# Finding a crystal with a given Young's modulus among crystals of three elements

The task: find one of 11 crystals of three elements whose Young's modulus is 219.40 GPa, within 7.00 GPa. We calculate candidates one by one with PET-OMAD-S in UPET. The table below shows the volume per atom for each candidate, taken from earlier calculations.

```json
[
  {"candidate": "YCu2Sn (Heusler)", "volume per atom (Å³)": 17.5},
  {"candidate": "Si2GeC (P-4m2)", "volume per atom (Å³)": 15.0},
  {"candidate": "Hf4InAg (C2/m)", "volume per atom (Å³)": 20.8},
  {"candidate": "Zn2CdSe3 (P3m1)", "volume per atom (Å³)": 24.2},
  {"candidate": "TaNbIr6 (P-6m2)", "volume per atom (Å³)": 14.6},
  {"candidate": "MgZn3O4 (Pm-3m)", "volume per atom (Å³)": 9.6},
  {"candidate": "ZrHfSi4 (P-1)", "volume per atom (Å³)": 16.1},
  {"candidate": "Al2AsP (R3m)", "volume per atom (Å³)": 21.6},
  {"candidate": "Si8GeSn3 (C2)", "volume per atom (Å³)": 23.4},
  {"candidate": "Mg6Sb3As (Cm)", "volume per atom (Å³)": 24.5},
  {"candidate": "HfTiSi4 (P2/c)", "volume per atom (Å³)": 14.8}
]
```

Among crystals of three elements, a larger volume per atom mostly goes with a lower Young's modulus, as earlier results show. This guides our next pick.

We start with Mg6Sb3As. The result is 42.58 GPa.

We need a higher value, so we move to a smaller volume per atom. YCu2Sn has 17.5 Å³ and gives 89.42 GPa.

Below the target. Next comes TaNbIr6, with a smaller volume per atom of 14.6 Å³. It gives 441.97 GPa.

A straight line through the last two results puts the target at a volume per atom of about 16.4 Å³. ZrHfSi4 comes nearest among those left, with 16.1 Å³. It gives 224.84 GPa.

So this crystal is the one we want. The search ends.